## Finding the strain along [111] under uniaxial stress that gives InP (zinc blende) the right minimum optical phonon frequency

The aim here is to find the strain along [111] under uniaxial stress at which the minimum optical phonon frequency of InP (zinc blende) reaches 322.83 cm⁻¹, within 0.70 cm⁻¹. Calculations with Vashishta in LAMMPS 22 Jul 2025 provide the answer. Runs are available at -2, -1, +1 and +2 % and at no other settings.

Starting at +1 %, the calculation returns 315.10 cm⁻¹.

The result lies below the target. To find out which way to go, a second run is made at -1 %, and it gives 322.87 cm⁻¹.

The result sits close enough to the target to count as a hit, and the search finishes after two runs.